### Matching a required ionisation energy among films that contain germanium

Calculations with PBEsol in SIESTA, made for one candidate at a time, are to find which of 9 films that contain germanium has an ionisation energy of 4.671 eV, within 0.090 eV. Before these calculations, the structures were relaxed with r2SCAN. Previous calculations provide the band gap for all candidates.

<table>
<tr><th>candidate</th><th>crystal structure</th><th>film</th><th>band gap (eV)</th></tr>
<tr><td>Cu2GeS3(100)</td><td>Imm2</td><td>3.7 Å</td><td>1.062</td></tr>
<tr><td>Li2GePbS4(100)</td><td>I-42m</td><td>13.0 Å</td><td>1.911</td></tr>
<tr><td>ZrSiGe2O8(010)</td><td>Cmmm</td><td>9.6 Å</td><td>1.715</td></tr>
<tr><td>Sc2GeTe4(100)</td><td>I-4m2</td><td>8.7 Å</td><td>0.549</td></tr>
<tr><td>Si2Ge3Sn(100)</td><td>Pmn2_1</td><td>4.0 Å, H-capped</td><td>2.076</td></tr>
<tr><td>GeSn(10-10)</td><td>wurtzite</td><td>11.2 Å, H-capped</td><td>0.431</td></tr>
<tr><td>GeO2(100)</td><td>rutile</td><td>4.4 Å</td><td>2.642</td></tr>
<tr><td>Ge3Sn(11-20)</td><td>R3m</td><td>6.3 Å, H-capped</td><td>1.152</td></tr>
<tr><td>Cu2GeSe3(100)</td><td>Imm2</td><td>4.0 Å</td><td>0.806</td></tr>
</table>

Since earlier results for films that contain germanium mostly pair a larger band gap with a higher ionisation energy, the candidates are chosen accordingly.

For Cu2GeS3(100), the first candidate, the calculated ionisation energy is 5.088 eV.

Too high a result calls for a smaller band gap. The choice falls on Cu2GeSe3(100), whose band gap is 0.806 eV, and it gives 4.880 eV.

By a linear estimate, a band gap of about 0.549 eV should meet the target. Among the remaining crystals, Sc2GeTe4(100) lies nearest with 0.549 eV. Its result is 4.684 eV.

The result agrees with 4.671 eV within the tolerance, which identifies this crystal as the one sought.